This brief looks among 11 crystals of two elements for one with a density of 4.6 g/cm³, with a tolerance of 0.5 g/cm³. Runs use PBE in the unnamed plane-wave code, one candidate at a time. Below, I list the known mean atomic mass of every candidate.

| candidate | structure | mean atomic mass (u) |
|---|---|---|
| Nb3P | I4/mmm | 77 |
| La2Re | R-3m | 155 |
| BeS | I4cm | 21 |
| B4N3 | R-3m | 12 |
| CdTe4 | Pm-3m | 125 |
| Si5Ge | P-62m | 36 |
| Mg3Hf | Cu3Au type | 63 |
| NaF | zinc blende | 21 |
| GaW2 | P6/mmm | 146 |
| GaMo2 | P6/mmm | 87 |
| Ta3N | P6_3/mmc | 139 |

Within crystals of two elements, earlier results link a higher mean atomic mass to a higher density in most cases. I let this steer the search.

First, B4N3: 2.9 g/cm³. Since the value falls short, I move to a higher mean atomic mass and choose Si5Ge (36 u). The result is 3.8 g/cm³. Fitting a straight line to the last two results gives a mean atomic mass of about 57 u. The nearest candidate left is Mg3Hf, at 63 u, which gives 4.8 g/cm³. Mg3Hf gives 4.8 g/cm³, close enough to 4.6 g/cm³. That took three runs in all.